At which biaxial strain in the (010) plane does the mean nearest-neighbour distance of Si7Ge3 (R3m) reach 2.3703 Å, within 0.0020 Å? We answer this with Tersoff calculations in LAMMPS 22 Jul 2025. Only the settings -1.6, -0.8, 0, +0.8 and +1.6 % are available for runs.

Starting at −1.6 % gives 2.3466 Å. It is known that stretching a crystal usually moves its atoms apart. The value so far is too low, so the next run uses 0 %, with a result of 2.3709 Å. The deviation from the target of 2.3703 Å is within the tolerance, so no further runs are needed.